Looking through crystals of two elements for a given elastic constant C12

The task is to find, among 11 crystals of two elements, one with an elastic constant C12 of 143.6 GPa (within 8.0 GPa). Candidates are calculated one by one using MACE-MPA-0 in MACE. We have the mean nearest-neighbour distance for all candidates from earlier calculations. They are listed here.

```
candidate   structure  mean nearest-neighbour distance (Å)
AgMo3      Cu3Au type                                2.825
AgPb        CsCl type                                3.183
W4C3             R-3m                                2.135
IrRu7           P-6m2                                2.658
Ta3Sb2           R-3m                                2.850
Co5Pd3          P-6m2                                2.522
TiMo        CsCl type                                2.742
LiHg        CsCl type                                2.885
BaS         rock salt                                3.232
TmSc          WC type                                3.327
SrC2           I4/mmm                                1.761
```

In earlier results for crystals of two elements, the elastic constant C12 was mostly lower where the mean nearest-neighbour distance was larger. This helps decide which candidate to try.

For AgMo3, the first candidate, the calculation gives 226.2 GPa. The result is too high. We move to TmSc, whose mean nearest-neighbour distance is larger at 3.327 Å, and get 27.6 GPa. The last result sits below the target. Next comes Ta3Sb2, with its smaller mean nearest-neighbour distance of 2.850 Å, and it gives 136.9 GPa. Found it after three runs. The search ends.